Target: volume per atom of PtSnS4 (C2/m) equal to 21.4 Å³ ± 0.1 Å³, varying the biaxial strain in the (001) plane. Method: PBE+D3(BJ), run in VASP. Only the settings -1.5, 0, +1.5 and +3 % can be computed.

Run 1: at 0 %, result 20.4 Å³. It is known that stretching a crystal usually gives it more volume. With the present value too low, the next run uses +3 % and gives 21.4 Å³. With this result the target of 21.4 Å³ is reached within the tolerance, and the search stops.